Among 9 crystals that contain boron, we seek a formation energy of −1.44 eV/atom, within 0.10 eV/atom. Each trial is one PBEsol+D3 calculation in SIESTA. Start from mean nearest-neighbour distance, known for each candidate from earlier calculations.

```
candidate,mean nearest-neighbour distance (Å)
GaAg2BTeSe3 (P1),2.280
LaB2BrO4 (P-1),1.678
GaAg2BTe4 (I-4),2.440
In6BAs7 (R3m),2.517
Al3BN4 (P-43m),1.734
MgB2Br8 (P-3m1),2.081
La2B4BrClO8 (P1),1.672
BSbO4 (P6_422),1.547
MgB2I8 (P-3m1),2.307
```

For crystals that contain boron, earlier results show that those with a larger mean nearest-neighbour distance mostly have a higher formation energy, so the choice follows mean nearest-neighbour distance.

The first candidate is LaB2BrO4, with a formation energy of −2.91 eV/atom. Too low, so the next pick has a larger mean nearest-neighbour distance: GaAg2BTeSe3, 2.280 Å, giving −0.17 eV/atom. The last two results, on a straight line, meet the target at a mean nearest-neighbour distance of about 2.001 Å. Nearest among those left: MgB2Br8, 2.081 Å, giving −0.90 eV/atom. To bring the value down, we choose a smaller mean nearest-neighbour distance. Al3BN4 has 1.734 Å and gives −1.47 eV/atom. The search ends here: this crystal is the one sought, after four runs.